Among 13 crystals of space group Fm-3m, we look for a minimum direct gap of 6.2 eV, allowing a tolerance of 0.3 eV. The minimum direct gap is computed with PBE in Elk, one candidate at a time.

As a guide, the known values of the mean atomic mass are listed below for each candidate.

```
candidate   mean atomic mass (u)
Cs2RbLaCl6                 70.29
YF3                        36.48
HfTiPb2O6                  73.68
Rb2SiF6                    34.78
Cs2AgSbBr6                 97.49
BiF3                       66.49
K2AlAgCl6                  42.57
Cs2LaAgCl6                 72.53
Cs2SiF6                    45.32
Ba2ZnTeO6                  56.36
SbF3                       44.69
Cs2InAgBr6                 96.79
Ba2HfTiO6                  59.70
```

The choice of the next candidate follows a tendency seen in earlier results for crystals of space group Fm-3m, where a higher mean atomic mass mostly goes with a smaller minimum direct gap.

For Rb2SiF6, the first candidate, the minimum direct gap comes out as 6.9 eV. Because this is too high, the search moves to K2AlAgCl6, a crystal with a higher mean atomic mass of 42.57 u. Its result is 2.2 eV. A straight line through the last two results puts the target at a mean atomic mass of about 35.94 u. Of the crystals left, YF3 comes nearest, with 36.48 u, and gives 6.1 eV. With this result, the crystal sought has been found, after three runs in total.